**Setting the volume per atom of In2Au (antifluorite) by variation of share of In replaced by Pd**

Using OFR2 in VASP, runs on In2Au (antifluorite) are made at several values of share of In replaced by Pd until the volume per atom comes to 22.741 Å³, within 0.200 Å³. It should be recorded that runs were possible at 0, 12.5, 50, 87.5 and 100 % and at no other settings.

The series began at 0 %, with a result of 23.286 Å³.

Because the first run was made at the extreme setting and its result was too high, the search can proceed in one direction only. The run at 12.5 % followed and gave 22.415 Å³. No available setting gives a result within the tolerance. The two settings on either side of the target of 22.741 Å³ are 0 % and 12.5 %, and the closer of them is 12.5 %, which gave 22.415 Å³. Linear interpolation between their results indicates a setting of about 8 %.